### Finding the wanted ionisation energy among films with (110) faces that contain tellurium

This exercise looks for an ionisation energy of 5.56 eV, within 0.04 eV, among 9 films with (110) faces that contain tellurium. Candidates are run one after the other with PBEsol in the unnamed plane-wave code.

For each candidate the mean nearest-neighbour distance is already known from previous calculations, as shown below.

| candidate | crystal structure | film | mean nearest-neighbour distance (Å) |
|---|---|---|---|
| ZnBeTe2(110) | I-42d | 4.1 Å | 2.405 |
| SrCaTe2(110) | P4/mmm | 16.2 Å | 3.181 |
| ZnTe(110) | zinc blende | 19.3 Å | 2.604 |
| ReMoTe2S2(110) | Imm2 | 10.1 Å | 2.450 |
| HgTe(110) | – | 12 Å, Te at the surface | 2.775 |
| BeTe(110) | zinc blende | 13.9 Å | 2.398 |
| Cd2TeSe(110) | – | 9 Å, Se at the surface | 2.656 |
| CdTe(110) | – | 9 Å, Te at the surface | 2.765 |
| Pb4TeSe2S(110) | P4mm | 9.2 Å | 2.871 |

The search is guided by earlier results for films with (110) faces that contain tellurium: where the mean nearest-neighbour distance is larger, the ionisation energy is mostly lower. The first candidate is ZnTe(110). Its ionisation energy comes out as 5.12 eV. Since the value is below the target, the next choice is ZnBeTe2(110), whose mean nearest-neighbour distance is smaller at 2.405 Å. The result is 5.55 eV. The result matches the target of 5.56 eV, so this is the crystal sought. The search ends after two runs.